Among 9 films that contain indium, which one has an electron affinity of 4.086 eV, within 0.040 eV? Calculations with r2SCAN in VASP 6.6.1 check one candidate at a time. We already have the band gap of each candidate from earlier calculations. They are listed below.

| candidate | crystal structure | film | band gap (eV) |
|---|---|---|---|
| GaInAsN(11-20) | R3m | 3.6 Å | 1.7 |
| Ga3In2Sb5(100) | Imm2 | 6.7 Å | 0.4 |
| AlInAsP(11-20) | P3m1 | 8.2 Å | 2.0 |
| GaInSb2(11-20) | R3m | 6.7 Å | 0.3 |
| Al2InN3(110) | Cmc2_1 | 14.7 Å | 2.1 |
| InCuSe2(110) | I-42d | 4.1 Å | 1.6 |
| InAlN2(11-20) | P3m1 | 6.6 Å | 1.2 |
| AlGaInAs3(11-20) | P3m1 | 4.2 Å | 2.0 |
| Ga3In3Sb2As4(010) | Cm | 6.4 Å | 0.3 |

For films that contain indium, those with a larger band gap mostly have a smaller electron affinity. This guides the choice.

The first candidate is AlGaInAs3(11-20). Its electron affinity comes out as 3.561 eV. This is too low, so we need a smaller band gap. InAlN2(11-20) has 1.2 eV. Its result is 4.231 eV. From the last two results, a straight line points to a band gap near 1.4 eV. InCuSe2(110) is nearest among the rest, at 1.6 eV. It gives 3.851 eV. Step back over the results. The rule and the values so far bound the band gap from 1.2 eV to 1.6 eV. No untried candidate fits inside these bounds. Best value reached: 4.231 eV, for InAlN2(11-20). Runs made in total: three runs.